## Screening crystals of space group R-3m that contain boron for a desired density

Calculations with PBE in GPAW 26.7.0 are made for one candidate after another, to find which of 10 crystals of space group R-3m that contain boron has a density of 10.2 g/cm³ within 0.2 g/cm³. The mean atomic mass is already known for each candidate and is listed below.

| candidate | mean atomic mass (u) |
|---|---|
| TaNbB2 | 73.87 |
| Zr2TaB6 | 47.58 |
| Y2MgB6 | 29.66 |
| Nb2MoB6 | 38.51 |
| Ge2B13 | 19.05 |
| NbMo2B6 | 38.85 |
| TaV2B6 | 38.63 |
| InBN2 | 38.41 |
| LuY2B6 | 46.40 |
| TiTaB2 | 62.61 |

Among crystals of space group R-3m that contain boron, a higher mean atomic mass has in earlier results mostly gone with a higher density. The search makes use of this. Starting with Y2MgB6, the result is 4.3 g/cm³. This is too low, so a crystal with a higher mean atomic mass is taken next: TaNbB2, whose mean atomic mass is 73.87 u. It gives 10.1 g/cm³. This matches the target of 10.2 g/cm³ within the tolerance, so the search is complete.